At what biaxial strain in the (0001) plane does the mean nearest-neighbour distance of Li8HfO6 (R-3) come to 1.9688 Å, within a tolerance of 0.0020 Å? Calculations with PBE in VASP 6.6.1 are used to find out. For this question the available runs cover -1, 0, +1 and +2 % only.

The first run, at −1 %, gives 1.9289 Å.
The value so far is too low, and since stretching a crystal usually moves its atoms apart, the next setting to try is +1 %, which gives 1.9557 Å.
By a linear estimate from the last two runs, the target should lie near +2.0 %. Using the closest available setting, +2 %, gives 1.9696 Å.
With this the result falls inside the tolerance, so no further runs are needed.

The runs described above are listed in the table below in the order in which they were made.

```
strain (%)  mean nearest-neighbour distance (Å)
−1                                       1.9289
1                                        1.9557
2                                        1.9696
```